**Reaching a target electron affinity in Sr2ZnAsP (Cmc2_1) by adjusting the thickness of a film with (110) faces**

This section asks what thickness of a film with (110) faces brings the electron affinity of Sr2ZnAsP (Cmc2_1) to 1.63 eV. A tolerance of 0.01 eV applies, and the calculations use HISS in the unnamed code. Before these calculations, all structures had been relaxed with HSE06. The accessible settings are limited to 4.1, 8.2, 12.2 and 16.3 Å.

A first run at 4.1 Å gives 1.85 eV.

The first run used an extreme setting, and its value was too high. Only settings on one side therefore remain. The next run uses 12.2 Å. It gives 1.65 eV.

Since the last step fell short, the setting is pushed further to 16.3 Å. The result is 1.63 eV.

With this value the target is reached within the tolerance. The search is complete.